Among 10 crystals that contain copper, which one has a formation energy of -2.476 eV/atom (within 0.090 eV/atom)? We compute candidates singly with PBE+U in VASP.

For each candidate, the mean atomic mass is already known:

| candidate | structure | mean atomic mass (u) |
|---|---|---|
| GdAl4Ga4Cu4 | I4/mmm | 61 |
| Li3V2CuO6 | C2/m | 24 |
| TiVCuO4 | C2/m | 32 |
| Rb2V2CuO7 | Cc | 37 |
| Rb2NiCuF6 | Fm-3m | 41 |
| NiCu2O2F | P-3m1 | 39 |
| Cs3NiCuO4 | Cmcm | 65 |
| Gd3Ga4Cu4 | Cm | 91 |
| Gd8Hf2CuSb5 | I422 | 143 |
| Eu3Ga7Cu4 | C2/m | 86 |

Earlier results for crystals that contain copper show that those with a higher mean atomic mass mostly have a higher formation energy. We use this to guide the choice.

A first calculation for NiCu2O2F yields -0.987 eV/atom.

Since the value is too high, we choose TiVCuO4, with a lower mean atomic mass of 32 u, and obtain -2.486 eV/atom.

This meets the target -2.476 eV/atom, so this crystal is the one we look for. The search ends after two runs.